Among 14 crystals of space group I-42m, I looked for one with a minimum direct gap of 4.00 eV to within 0.10 eV. The calculations were done with r2SCAN in VASP 6.6.1, one candidate at a time.

Earlier calculations give the volume per atom for every candidate, as follows:

| candidate | volume per atom (Å³) |
|---|---|
| AlAuHg2S4 | 23.355 |
| KGe2BiO6 | 10.951 |
| Cd4Te3Se | 33.571 |
| LaLuSc2O6 | 12.691 |
| BaZr2SnO6 | 14.368 |
| MgGa2Se4 | 25.283 |
| Ga4SbAs2P | 23.484 |
| ZnAg2SiS4 | 20.725 |
| Hf3TiO8 | 10.773 |
| Si7Ge | 20.425 |
| Ga2CdGeAs4 | 24.009 |
| Cs3TaO8 | 19.132 |
| GaCd2AgS4 | 23.484 |
| KZr2BiO6 | 13.775 |

For crystals of space group I-42m, earlier results suggest that the volume per atom and the minimum direct gap mostly move in opposite directions: a larger volume per atom tends to mean a smaller minimum direct gap. I chose the candidates with this in mind.

I started with ZnAg2SiS4, which gave 1.79 eV.

The result lies below the target. The next candidate was Hf3TiO8, with a smaller volume per atom of 10.773 Å³, and it gave 3.98 eV.

With 3.98 eV, Hf3TiO8 meets the target of 4.00 eV. In all, this took two runs.